## Volume per atom of MgZn2CdO4 (Pm) as a function of biaxial strain in the (001) plane

The question addressed here is at which biaxial strain in the (001) plane the volume per atom of MgZn2CdO4 (Pm) comes to 13.435 Å³, allowing a deviation of 0.020 Å³. Calculations with SevenNet-l3i5, run in SevenNet 0.13.0, are used to answer it. Calculations in this data set can be run only at -1.6, -0.8, 0, +0.8 and +1.6 %, and no intermediate settings are available.

At -1.6 %, the starting point, the calculation yields 13.245 Å³. The value so far was too low, and since stretching a crystal usually gives it more volume, the search moved to 0 %, which gave 13.440 Å³. This meets the target of 13.435 Å³ within the tolerance, and the search stopped after two runs in total. Between the runs, exactly 13.435 Å³ would correspond to about -0.041 %, as estimated by interpolation.